The aim is to find the biaxial strain in the (0001) plane at which Mg2ZnO3 (P-3m1) has a volume per atom of 9.25 Å³, within 0.02 Å³. Each run is an LDA calculation in GPAW 26.7.0. Only 0, +1, +2 and +3 % are possible as settings for the runs.

Starting at 0 %, the calculation gives 9.12 Å³. The current result is too low, and stretching a crystal usually gives it more volume. The search therefore continues with +2 %, which gives 9.38 Å³. By a linear estimate from the last two runs, the target lies at about +1.0 %. The next run uses the nearest setting, +1 %, and gives 9.25 Å³. This is within the tolerance, and the search ends after three runs.